My aim in this section is to find the biaxial strain in the (100) plane at which MnCdTe2 (Pmmm) attains a mean nearest-neighbour distance of 2.960 Å, to within 0.003 Å. The calculations were done with PBE, using GPAW. The available data are limited to the settings -2, -1, 0, +1 and +2 %.

The first run, at 0 %, gives 2.971 Å. It is known that stretching a crystal usually moves its atoms apart. With the current value too high, this points me towards −2 %, where the result is 2.925 Å. The results at −2 % and 0 % fall on either side of the target. A run at −1 %, between them, gives 2.961 Å. With this result inside the tolerance, no further runs are needed. The search took three runs. By interpolation, the setting that gives exactly 2.960 Å lies near −1.03 %.